We have 13 crystals that contain gallium and want the one whose band gap is 0.866 eV, give or take 0.200 eV. Each candidate is calculated separately with PBE+D3(BJ) in VASP. The crystal structures were relaxed beforehand with PBEsol, not with the method used for these values.

The mean atomic mass is already known for every candidate, as listed below.

```
candidate     structure  mean atomic mass (u)
AlGa2In2As5         R3m                  77.1
AlGa2As3             Cc                  65.2
Al6GaBN8          F-43m                  22.2
GaIn2Sb3           Imm2                 110.8
GaInB6P4N4           Cm                  26.8
GaInAs2             R3m                  83.6
Li2Ga4CuAgS8       Amm2                  45.0
GaP            wurtzite                  50.3
La2AlGaO6           R-3                  47.1
Li2AlGaO4          C2/m                  21.8
Ga2InN3          Cmc2_1                  49.4
La4Al3GaO12         R-3                  44.9
GaIn2Bi3           Imm2                 154.4
```

A rule of thumb from earlier work on crystals that contain gallium: where the mean atomic mass is higher, the band gap is mostly smaller. This guides the choice here. The first candidate is AlGa2In2As5, and its band gap comes out at 0.000 eV. That is too low, so the next candidate should have a lower mean atomic mass: AlGa2As3, with 65.2 u. It gives 0.910 eV. So this crystal is the one, found after two runs.